Among 11 crystals of space group R3m, the aim is a bulk modulus of 151 GPa (tolerance 5 GPa). Candidates are calculated one by one using SevenNet-l3i5 in SevenNet. The candidates and their mean nearest-neighbour distance, as obtained in earlier calculations, are:

\begin{tabular}{lr}
\hline
candidate & mean nearest-neighbour distance (Å) \\
\hline
Ta5AlSiC3 & 2.3122 \\
TiAl3Ni3W & 2.4754 \\
MgZn3SnO6 & 2.0240 \\
Ga5AsP4 & 2.3890 \\
AlGa2In2P5 & 2.4119 \\
ZnHgSeS & 2.4529 \\
Zn3Al2O6 & 1.9466 \\
Mo4SeS7 & 2.4294 \\
MgZnSe2 & 2.5121 \\
Zn7SeS6 & 2.3655 \\
Sr3CaAl6O13 & 1.8997 \\
\hline
\end{tabular}

Prior data on crystals of space group R3m link a larger mean nearest-neighbour distance with a lower bulk modulus in most cases. This relation directs the search. The first candidate is AlGa2In2P5, with a bulk modulus of 61 GPa. Too low: the next candidate needs a smaller mean nearest-neighbour distance. Zn3Al2O6, at 1.9466 Å, yields 165 GPa. Drawing a straight line through the last two results suggests a mean nearest-neighbour distance near 2.0092 Å. The nearest remaining candidate is MgZn3SnO6 (2.0240 Å), giving 129 GPa. Within the candidate set, the search yields no hit. The expected mean nearest-neighbour distance of the wanted crystal, inferred from the results and the guiding rule, lies between 1.9466 Å and 2.0240 Å. No untried candidate falls in this range. The closest computed value is 165 GPa, for Zn3Al2O6.